Finding the biaxial strain in the (001) plane that gives Sr4CuAgO8 (C2/m) the wanted density

For Sr4CuAgO8 (C2/m), the density should come to 5.52 g/cm³, within 0.02 g/cm³, and the task is to find the biaxial strain in the (001) plane that does this. Calculations are made with MACE-MPA-0 in MACE 0.3.16. Runs are possible only at the following settings: -4.5, -3, -1.5 and 0 %.

First run: at 0 %, the value is 5.38 g/cm³. The value so far is too low. Since stretching a crystal usually lowers its density, the next run moves to −1.5 %, which gives 5.48 g/cm³. The last step went the right way but not far enough, so the next run is at −3 %. It gives 5.58 g/cm³. The available settings do not allow a result within the tolerance of the target. The two neighbours −3 % and −1.5 % bracket the target of 5.52 g/cm³, but both miss it. The better of them is −1.5 %, with 5.48 g/cm³. Drawing a straight line between their results, the target is reached at about −2.1 %.